Tuning the density of Ga3AsP2 (P3m1) by biaxial strain in the (0001) plane

The task is to find the biaxial strain in the (0001) plane at which Ga3AsP2 (P3m1) has a density of 4.59 g/cm³, to within 0.01 g/cm³. The calculations use WC in GPAW. The choice of settings is limited to -2.25, -1.5, -0.75 and 0 %.

Starting at 0 % gives 4.48 g/cm³. So far the result is too low. We know that stretching a crystal usually lowers its density. This points to -1.5 % as the next setting, which gives 4.58 g/cm³. The value is close enough to the target, so the search ends after two runs.